We searched 15 crystals that contain molybdenum for one with a Young's modulus of 246.9 GPa, within 10.0 GPa, calculating the Young's modulus of each candidate in turn with PET-OMAD-S in UPET. We started from the formation energy of the candidates, which earlier calculations had already provided, as given below.

```json
[
  {"candidate": "Ti3Mo3Si5", "structure": "Cm", "formation energy (eV/atom)": -0.3775},
  {"candidate": "VWMo2Si8", "structure": "I-4m2", "formation energy (eV/atom)": -0.5478},
  {"candidate": "TiNbMo2", "structure": "Cmmm", "formation energy (eV/atom)": -0.0743},
  {"candidate": "HfMoSi", "structure": "Ima2", "formation energy (eV/atom)": -0.5851},
  {"candidate": "Hf2WMoSi8", "structure": "Cmm2", "formation energy (eV/atom)": -0.4598},
  {"candidate": "AgMo3", "structure": "P2/m", "formation energy (eV/atom)": 0.3416},
  {"candidate": "Ti2RuMoN2", "structure": "Imm2", "formation energy (eV/atom)": -0.8709},
  {"candidate": "NbWMo2", "structure": "Cmmm", "formation energy (eV/atom)": -0.0373},
  {"candidate": "Ti2TaNbMo2Si12", "structure": "C2", "formation energy (eV/atom)": -0.6180},
  {"candidate": "Ta5Mo", "structure": "Cmmm", "formation energy (eV/atom)": -0.0641},
  {"candidate": "VMo2B6", "structure": "R-3m", "formation energy (eV/atom)": -0.4804},
  {"candidate": "NbMo2", "structure": "I4/mmm", "formation energy (eV/atom)": -0.1000},
  {"candidate": "NbV4Mo", "structure": "F-43m", "formation energy (eV/atom)": -0.0134},
  {"candidate": "TaWMo10", "structure": "I4/mmm", "formation energy (eV/atom)": -0.0411},
  {"candidate": "HfMoN2", "structure": "P4/mmm", "formation energy (eV/atom)": -1.1071}
]
```

We used a trend seen in earlier results for crystals that contain molybdenum: a higher formation energy mostly went with a lower Young's modulus.

The search began with NbV4Mo. Its Young's modulus was calculated as 134.4 GPa.

Since the value was too low, the next candidate had a lower formation energy. This was Hf2WMoSi8, with a formation energy of -0.4598 eV/atom, and it gave 241.2 GPa.

This was the crystal we had been looking for, and the search ended there.